Question: what pressure gives CaTe (rock salt) a volume per atom of 28.48 Å³, within 0.20 Å³? Runs at several settings with PBEsol+D3(BJ)+SOC in VASP answer it. Only the following settings can be run: 0, 2, 4, 6 and 8 GPa.

At 0 GPa the result is 29.78 Å³. The value so far is too high. Since pressure lowers the volume per atom, the next setting should lie on the side that corrects this, so the next run uses 2 GPa. It gives 28.57 Å³. The result falls within the tolerance. No further runs are needed.